Finding the pressure that gives AlNi (CsCl type) a chosen electron mean free path at 300 K

For AlNi (CsCl type), which pressure gives an electron mean free path at 300 K of 18.99 nm, within 0.20 nm? We answer this with calculations in the unnamed code, using PBEsol. Calculations can be run only at the following settings: 0, 3, 6, 9 and 12 GPa.

The first run, at 0 GPa, gives 18.12 nm.

With the first run already at an end of the range and its value too low, there was just one direction left to go. Moving that way to 6 GPa gave 19.87 nm.

A straight line through the last two runs reaches the target at about 3.0 GPa. The nearest available setting is 3 GPa, which gives 19.02 nm.

That is close enough to the target to count, and the search ends here.